Which of 13 crystals of space group P6_3/mmc that contain oxygen has a minimum direct gap of 2.575 eV, within 0.100 eV? We calculate the minimum direct gap one candidate at a time with PBEsol in FLEUR. The geometries come from an earlier relaxation with r2SCAN. Below is the mean atomic mass for all candidates, known before the search starts.

```
candidate  mean atomic mass (u)
ScGaO3                    32.54
LiO                       11.47
LiScO2                    20.97
Zn4AlGaO7                 36.17
AlInO3                    37.96
ScAuO2                    68.48
Zn4AlInO7                 39.64
ScAlO3                    23.99
YAlO3                     32.78
YInCd2O5                  56.50
CuScO2                    35.12
Zn2AlInO5                 39.17
BaO                       76.66
```

For crystals of space group P6_3/mmc that contain oxygen, earlier calculations suggest that the mean atomic mass and the minimum direct gap tend to move in opposite directions: a higher mean atomic mass mostly means a smaller minimum direct gap. That guides which candidate to try.

The first candidate is ScAuO2, and its minimum direct gap comes out as 1.949 eV. That is too low, so a crystal with a lower mean atomic mass is next: YInCd2O5, whose mean atomic mass is 56.50 u. It gives 0.974 eV. The step to YInCd2O5 went against expectations and away from the target. The mean atomic mass alone does not decide the outcome, and we continue from here. To bring the value up, the next pick had a lower mean atomic mass. It was ScGaO3, whose mean atomic mass was 32.54 u, and the result was 3.025 eV. Following a straight line through the two latest results, we aim for a mean atomic mass of about 37.80 u. That points to AlInO3 (37.96 u), which gives 2.620 eV. So this is the one, and no further candidates need checking.